Finding a chosen maximum zone-centre phonon frequency without LO shift among crystals that contain magnesium

Among 14 crystals that contain magnesium, one is wanted with a maximum zone-centre phonon frequency without LO shift of 367.8 cm⁻¹, give or take 20.0 cm⁻¹. The maximum zone-centre phonon frequency without LO shift comes from PET-OMat-S calculations in UPET 0.3.1, run for one candidate at a time.

The table below lists the mean nearest-neighbour distance of each candidate, taken from earlier calculations.

\begin{tabular}{lrr}
\hline
candidate & structure & mean nearest-neighbour distance (Å) \\
\hline
MgCoO2 & P4/mmm & 1.9882 \\
MgZnSe2 & R-3m & 2.7098 \\
MgZn2SeS2 & I-4m2 & 2.4123 \\
MgPbS2 & P4/mmm & 2.8478 \\
Mg3Zn2Se2S3 & Cm & 2.4222 \\
Mg2Zn2TeSe3 & R3m & 2.5591 \\
Mg2Co3Ni3C2 & P4mm & 2.0399 \\
MgGa2AgGe2 & P3m1 & 2.7333 \\
Mg6BiAs3 & R-3m & 2.7006 \\
Mg8Te3Se4S & P3m1 & 2.6212 \\
Mg2GeSe3 & P-3m1 & 2.7780 \\
Mg3Zn & Cu3Au type & 3.0587 \\
Y2MgCdNi & Cmmm & 2.8377 \\
Mg3Zr & Cu3Au type & 3.1566 \\
\hline
\end{tabular}

In earlier results for crystals that contain magnesium, the ones with a larger mean nearest-neighbour distance mostly had a lower maximum zone-centre phonon frequency without LO shift. This serves as a guide for the search. The search starts with Mg2Zn2TeSe3, which gives 322.3 cm⁻¹. That is too low, so the next candidate has a smaller mean nearest-neighbour distance: Mg3Zn2Se2S3, with 2.4222 Å. It gives 345.2 cm⁻¹. Drawing a straight line through the two latest results, the target should lie near a mean nearest-neighbour distance of 2.2871 Å. The closest remaining candidate is MgZn2SeS2 (2.4123 Å), which yields 349.9 cm⁻¹. So this is the crystal in question, and the search stops after three runs.